The task is to identify, among 12 crystals that contain gallium, a crystal whose shear modulus equals 79 GPa within 3 GPa. Calculations are performed with r2SCAN+D3(BJ) in the unnamed plane-wave code for one candidate at a time.

For each candidate, the formation energy is already known from previous calculations, as the table shows.

```
candidate   structure  formation energy (eV/atom)
Al2Ga3InN6       C2/m                      -0.543
Ga4TeSeS2        P3m1                      -0.638
Sc3Ga2InN6         R3                      -1.190
GaGeTe3         P-31m                      -0.155
Ga4TeSe2S        P3m1                      -0.612
GaInGe2Te6       P312                      -0.209
ScZn2Ga3O8       R-3m                      -2.314
Ga4Se3S          P3m1                      -0.713
ScZnGaO4         Imma                      -2.601
ScGaAu2Se4      P-3m1                      -0.750
Ga2TeSe           R3m                      -0.520
Ga4Te2SeS          Cm                      -0.560
```

For crystals that contain gallium, earlier results indicate that a higher formation energy mostly comes with a lower shear modulus, so the next candidate is picked accordingly.

The calculation for Ga4TeSe2S, the first candidate, yields 20 GPa.

To raise the value toward the target, a crystal with a lower formation energy is chosen next: Sc3Ga2InN6, at -1.190 eV/atom, which gives 58 GPa.

Because the last result is too low, we move to ScZn2Ga3O8, whose formation energy of -2.314 eV/atom is lower. The calculation yields 81 GPa.

That agrees with the target of 79 GPa closely enough, so this is the crystal in question, and the search stops.